## Setting strain along [001] under uniaxial stress so that Sn (I4_1/amd) has the wanted mean nearest-neighbour distance

At which strain along [001] under uniaxial stress does the mean nearest-neighbour distance of Sn (I4_1/amd) reach 2.9856 Å, within 0.0005 Å? We answer this with LDA calculations in CP2K. The settings available for the runs are -1, -0.5, 0, +0.5 and +1 %, and no others.

The first run, at +1 %, gives 2.9762 Å. The value from the first run, made at the extreme setting, is too low. With only one direction left, we take 0 % next. The result is 2.9799 Å. From the last two runs, a linear estimate points to −1.54 %. Rounding to the nearest available setting, we run at −1 % and obtain 2.9854 Å. That result is close enough to the target of 2.9856 Å, and we stop after three runs.

All runs so far are collected in the following table, in chronological order.

| strain (%) | mean nearest-neighbour distance (Å) |
|---|---|
| 1 | 2.9762 |
| 0 | 2.9799 |
| −1 | 2.9854 |